Finding the pressure for a target density in NiRuGe2 (Pmn2_1)

We look for the pressure at which NiRuGe2 (Pmn2_1) has a density of 9.453 g/cm³. A deviation of up to 0.030 g/cm³ is accepted. The calculations use r2SCAN in VASP 6.6.1. The available settings are limited to 0, 5, 10 and 15 GPa.

The first setting tried is 0 GPa. The calculation gives 8.982 g/cm³. At this point the value is too low. The relevant fact is that pressure raises the density. This points to 5 GPa as the next setting. The run gives 9.225 g/cm³. A linear estimate from the last two runs puts the target near 9.7 GPa. The closest setting that can be used is 10 GPa. The run there gives 9.449 g/cm³. The result lies within the tolerance. The search took three runs in total.